I tried to identify which of 10 crystals of three elements has a volume per atom matching 26.671 Å³ within 0.400 Å³. For this I ran PBE calculations in the unnamed plane-wave code, one candidate at a time.

Before calculating anything, I listed the known mean atomic mass of every candidate.

```json
[
  {"candidate": "ScSbSe3", "structure": "P4/mmm", "mean atomic mass (u)": 80.73},
  {"candidate": "Be3TeSe2", "structure": "P3m1", "mean atomic mass (u)": 52.10},
  {"candidate": "Al3NiPd2", "structure": "P-3m1", "mean atomic mass (u)": 58.75},
  {"candidate": "SnPb3S4", "structure": "R3m", "mean atomic mass (u)": 108.57},
  {"candidate": "AuSbSe3", "structure": "P4mm", "mean atomic mass (u)": 111.13},
  {"candidate": "Zn2SbO3", "structure": "P6/mmm", "mean atomic mass (u)": 50.09},
  {"candidate": "ZnSn2N2", "structure": "P-3m1", "mean atomic mass (u)": 66.16},
  {"candidate": "Ti2Te2S", "structure": "P-3m1", "mean atomic mass (u)": 76.60},
  {"candidate": "In3Sb2As", "structure": "I-4m2", "mean atomic mass (u)": 110.48},
  {"candidate": "KAlAs3", "structure": "cubic perovskite", "mean atomic mass (u)": 58.17}
]
```

Earlier results for crystals of three elements show that those with a higher mean atomic mass mostly have a larger volume per atom. I used this to guide my choice.

The first candidate I calculated was Zn2SbO3, and its volume per atom came out as 18.235 Å³. Since the result was below the target, I moved to a higher mean atomic mass and tried ScSbSe3 (80.73 u), which gave 26.494 Å³. This crystal is the one I was looking for, so the search ended there.